### Crystal selection by electronic permittivity among crystals that contain aluminium

Among 9 crystals that contain aluminium, a crystal with an electronic permittivity of 7.9 (tolerance 0.1) is sought. Each candidate is calculated separately with PBE in the unnamed plane-wave code.

For each candidate, the band gap from earlier calculations is as follows.

```
candidate     structure  band gap (eV)
Sc2Al3InN6         P3m1           1.62
Al3InN4              Pm           2.01
ScAl3N4           Pm-3m           2.11
AlP         zinc blende           1.63
Al4AsP3            Amm2           1.37
Al7InAs2P6           C2           1.59
Ga3AlN4              Pm           2.21
Al5BN6             P31m           4.37
CsAlBrF2           Imm2           2.89
```

Among crystals that contain aluminium, a larger band gap has mostly gone with a lower electronic permittivity in earlier results. The next candidate is chosen on this basis. For Al7InAs2P6, the first crystal calculated, the electronic permittivity comes out as 8.8. To lower the result, Al3InN4 is chosen, whose band gap is larger (2.01 eV). Its value is 5.3. From a linear estimate, the target corresponds to a band gap near 1.70 eV. AlP, with 1.63 eV, is the nearest remaining choice and gives 8.1. Outcome: no match. Expected range of band gap, derived from the results so far and the search rule: 1.63 eV to 2.01 eV. Untried candidates within this range: none. Closest computed value: 8.1, for AlP. Runs performed: three runs.